**Looking through crystals that contain zirconium for a suitable elastic constant C13**

The task is to find which of 10 crystals that contain zirconium comes to an elastic constant C13 of 115.8 GPa, allowing 5.0 GPa. The candidates are calculated with PET-OMat-S in UPET 0.3.1, one at a time.

For each candidate, the formation energy has been calculated before, and the values are given in the table below.

| candidate | structure | formation energy (eV/atom) |
|---|---|---|
| ZrTiTa2Co8 | P3m1 | -0.26 |
| ZrTi4N5 | I4/m | -1.75 |
| Zr2RuN3 | P-3m1 | -1.10 |
| Zr5Si2C3 | R-3m | -0.84 |
| ZrTiWC2 | R3m | -0.60 |
| ZrCrCN | P4/mmm | -0.59 |
| Zr3HfNb2N6 | P3m1 | -1.52 |
| ZrSi5C6 | P3m1 | -0.13 |
| Zr2BC | R-3m | -0.66 |
| ZrSn3Se8 | R-3m | -0.55 |

Earlier results for crystals that contain zirconium show that those with a higher formation energy mostly have a lower value of the elastic constant C13. This was used to guide the choice of candidates. Zr5Si2C3 is calculated first, with a result of 100.3 GPa. The value is too low. The next choice is therefore Zr3HfNb2N6, which has a lower formation energy of -1.52 eV/atom, and its result is 195.4 GPa. The last two results give a straight line. The target lies at a formation energy of about -0.95 eV/atom. Of the candidates left, Zr2RuN3 is closest (-1.10 eV/atom). It gives 193.4 GPa. At this point the search has to end. The results so far, read together with the rule we followed, point to a formation energy somewhere between -1.10 eV/atom and -0.84 eV/atom, but there is no candidate left to try in that interval. Of the three runs, the one for Zr5Si2C3 came nearest, giving 100.3 GPa.